## Finding a crystal with a given effective electron mass among crystals of three elements

Which of 9 crystals of three elements has an effective electron mass of 0.32 mₑ, within 0.03 mₑ? To find out, we calculate the effective electron mass with PBE+D3(BJ) in SIESTA for one candidate after another. Earlier calculations provide the band gap for all candidates. They are collected here.

```json
[
  {"candidate": "In4Se3S", "structure": "P-6m2", "band gap (eV)": 0.340},
  {"candidate": "CaBrCl", "structure": "P2/m", "band gap (eV)": 4.652},
  {"candidate": "BPO4", "structure": "I-4", "band gap (eV)": 7.749},
  {"candidate": "MgZn3Te4", "structure": "Pmm2", "band gap (eV)": 1.524},
  {"candidate": "Mg3GeO4", "structure": "Cmmm", "band gap (eV)": 1.797},
  {"candidate": "GaIn2Se3", "structure": "Cm", "band gap (eV)": 0.447},
  {"candidate": "ZnIn2Se4", "structure": "I-42m", "band gap (eV)": 0.846},
  {"candidate": "MgCdO2", "structure": "R-3m", "band gap (eV)": 1.379},
  {"candidate": "ZnGeN2", "structure": "R-3m", "band gap (eV)": 0.691}
]
```

For crystals of three elements, earlier results suggest that a larger band gap usually comes with a larger effective electron mass, and the search follows this.

The first candidate is ZnGeN2, whose effective electron mass comes out at 0.39 mₑ.

Since the result exceeds the target, the next choice is In4Se3S, whose band gap of 0.340 eV is smaller. It yields 0.07 mₑ.

The value lies below the target. The next candidate, GaIn2Se3, has a larger band gap of 0.447 eV and yields 0.08 mₑ.

No candidate was found. Going by the results collected and the rule used to choose candidates, a crystal that meets the target would have a band gap between 0.447 eV and 0.691 eV. None of the candidates still untried falls there. The best result, 0.39 mₑ, belongs to ZnGeN2.